**Finding a match for a given minimum direct gap in crystals that contain fluorine**

Search among 8 crystals that contain fluorine for a minimum direct gap of 4.9 eV, tolerance 0.1 eV. Method: LDA in Quantum ESPRESSO, one candidate per run.

The table lists the formation energy for each candidate, from earlier calculations.

```
candidate     structure  formation energy (eV/atom)
CaHF       half-Heusler                       -2.47
BaAuTeF          P4/nmm                       -1.95
SrHF       half-Heusler                       -2.44
RbGaF4            I-4m2                       -2.82
MgHF       half-Heusler                       -1.94
RbF           rock salt                       -2.86
BaHF       half-Heusler                       -2.35
SiPbF6              R-3                       -3.18
```

Guide for the choice: among crystals that contain fluorine, a higher formation energy has mostly come with a smaller minimum direct gap in earlier results.

1. SrHF is calculated first and gives 4.4 eV.
2. The result is below target. We move to a lower formation energy and pick RbGaF4 (-2.82 eV/atom). Result: 5.4 eV.
3. Too high. Next is a crystal with a higher formation energy: CaHF, at -2.47 eV/atom. It gives 4.8 eV.

The target was 4.9 eV. This crystal meets it, so the search stops.